The task: find, among 11 crystals of space group Pm, a crystal whose reflectance at 589 nm equals 18.7 % to within 1.0 %. PBEsol calculations in VASP handle one candidate at a time. Earlier calculations supply the band gap for all candidates. We list them in the table below.

\begin{tabular}{lr}
\hline
candidate & band gap (eV) \\
\hline
AlGa4In3As8 & 0.000 \\
In3SbAsP & 0.000 \\
AlGa4In3N8 & 0.756 \\
Ge4Te3Se & 0.258 \\
ZnGa2In2CdO8 & 0.859 \\
LaLu4Y3O12 & 4.322 \\
AlGa4In3Sb8 & 0.000 \\
ZnGa2In2CuO8 & 0.000 \\
MgZnGa2In2O8 & 1.529 \\
Si5SnN8 & 2.954 \\
Si3Sn3P8 & 0.000 \\
\hline
\end{tabular}

To choose candidates, we use a trend from earlier results: among crystals of space group Pm, a larger band gap mostly comes with a lower reflectance at 589 nm.

The first candidate is AlGa4In3Sb8, and its reflectance at 589 nm comes out as 46.0 %.

That is too high, so we take a crystal with a larger band gap: MgZnGa2In2O8, with 1.529 eV. It gives 14.4 %.

A straight line through the last two results places the target at a band gap of about 1.321 eV. Among the remaining candidates, ZnGa2In2CdO8 comes nearest, with 0.859 eV, and gives 15.4 %.

The value lies below the target, so the next candidate has a smaller band gap: AlGa4In3N8 at 0.756 eV, giving 21.0 %.

After four runs, the search stops short of the target of 18.7 %. Together, the rule and the results place the band gap between 0.756 eV and 0.859 eV, but no untried candidate lies in that interval. AlGa4In3N8 comes closest, at 21.0 %.